# Search among crystals that contain nitrogen for a given formation energy

Which of 10 crystals that contain nitrogen has a formation energy of −1.19 eV/atom, within 0.05 eV/atom? Candidates are calculated one after another with PBEsol, run in the unnamed plane-wave code.

Earlier calculations give the following values of mean nearest-neighbour distance for the candidates.

<table>
<tr><th>candidate</th><th>structure</th><th>mean nearest-neighbour distance (Å)</th></tr>
<tr><td>AlInBN3</td><td>P3m1</td><td>1.756</td></tr>
<tr><td>YSc2N3</td><td>Immm</td><td>2.254</td></tr>
<tr><td>Y2Sc2GaIn2N7</td><td>Imm2</td><td>2.252</td></tr>
<tr><td>HfCuN2</td><td>P3m1</td><td>1.997</td></tr>
<tr><td>HfTa2Nb2N5</td><td>I4mm</td><td>2.182</td></tr>
<tr><td>Hf2CrWN2</td><td>P4mm</td><td>2.144</td></tr>
<tr><td>Zr2InN</td><td>P6_3/mmc</td><td>2.465</td></tr>
<tr><td>MoN</td><td>zinc blende</td><td>1.993</td></tr>
<tr><td>Sc5GaN6</td><td>P-6m2</td><td>2.108</td></tr>
<tr><td>ZrCr2N3</td><td>I4/mmm</td><td>2.026</td></tr>
</table>

Earlier results for crystals that contain nitrogen show that those with a larger mean nearest-neighbour distance mostly have a lower formation energy. This was used to guide the choice. The first candidate is ZrCr2N3, with a formation energy of −0.90 eV/atom. Above target, so the next candidate has a larger mean nearest-neighbour distance: Hf2CrWN2 at 2.144 Å, giving −1.21 eV/atom. With this, a crystal matching the target of −1.19 eV/atom is identified. The search ends here.